Aim of this series: the biaxial strain in the (001) plane giving GaAlP2 (P-4m2) a minimum direct gap of 1.47 eV within 0.01 eV, found from runs with PBE in FLEUR. We could run the calculations at 0, +0.5, +1 and +1.5 %, and at no other settings.

Run 1 was made at 0 % and gave 1.63 eV. The first run had used a setting at one end of the range, and its result was too high. Only settings on one side were left, so +1 % came next. It gave 1.52 eV. Fitting a straight line to the last two runs gave about +1.45 %. The closest setting on hand, +1.5 %, was run next and gave 1.47 eV. The search ended here, since the result was inside the tolerance. Total: three runs.